We search 10 crystals of four elements for one with an effective hole mass of 1.01 mₑ, within 0.06 mₑ. Each candidate is calculated separately with HSE06 in the unnamed code. For each candidate, the band gap is known from earlier calculations:

\begin{tabular}{lr}
\hline
candidate & band gap (eV) \\
\hline
BaTiAl2O6 (R32) & 3.0 \\
ScGaB2O6 (R-3) & 6.5 \\
BaTi2PbO6 (Pmm2) & 3.3 \\
Zn2Sn2Sb3P (C2) & 0.6 \\
Al6SbAsP4 (C222) & 1.8 \\
ThZrTiO6 (Cm) & 5.0 \\
LiYRhSb (F-43m) & 1.0 \\
BaHfAl2O6 (R32) & 4.8 \\
ScInB2O6 (R-3) & 6.0 \\
ZnSnSbP (Cc) & 0.9 \\
\hline
\end{tabular}

Earlier results for crystals of four elements show that a larger band gap mostly goes with a larger effective hole mass. This guides the choice.

The first candidate is Al6SbAsP4. Its effective hole mass comes out as 0.31 mₑ. That falls short. A larger band gap should help, so we take BaHfAl2O6 with 4.8 eV. It yields 1.00 mₑ. This is the crystal we wanted. We stop here.